We look for the pressure that brings the lattice parameter a of ZnPt (P4/mmm) to 2.8550 Å, with a tolerance of 0.0020 Å, using optB88-vdW calculations in CP2K. Calculations are possible at 0, 2.5, 5 and 7.5 GPa, but not at any setting in between.

The first run, at 0 GPa, gives 2.8882 Å.

At this stage the value is too high. We know that pressure usually shortens the lattice parameters, so we move to 2.5 GPa and obtain 2.8761 Å.

From a straight line through the two most recent points, the target lies near 6.9 GPa. At 7.5 GPa, the nearest available setting, the result is 2.8552 Å.

This result is close enough to the target, so no further runs are needed.